The goal is a maximum zone-centre phonon frequency without LO shift of 183.67 cm⁻¹, within 7.00 cm⁻¹. There are 8 crystals of space group I-42d to choose from, and each is calculated with rev-vdW-DF2 in CP2K 2026.2 only when needed.

Before starting, look at the mean nearest-neighbour distance of the candidates, which earlier calculations provide:

```
candidate	mean nearest-neighbour distance (Å)
GaAuTe2	2.71
GePbP2	2.51
GaAuS2	2.37
AlAuTe2	2.69
GeSnP2	2.50
CdGeP2	2.42
GaCuS2	2.31
InAuTe2	2.79
```

For crystals of space group I-42d, the mean nearest-neighbour distance and the maximum zone-centre phonon frequency without LO shift mostly move in opposite directions in earlier results, with a larger mean nearest-neighbour distance going with a lower maximum zone-centre phonon frequency without LO shift. The choice below follows this.

1. We start with AlAuTe2. Its maximum zone-centre phonon frequency without LO shift comes out as 299.70 cm⁻¹.
2. With the value above the target, InAuTe2 is chosen for its larger mean nearest-neighbour distance of 2.79 Å. It yields 159.07 cm⁻¹.
3. Since the result is too low, we pick a crystal with a smaller mean nearest-neighbour distance, namely GaAuTe2 (2.71 Å), and get 179.57 cm⁻¹.

Here the search ends, since this is the crystal we wanted.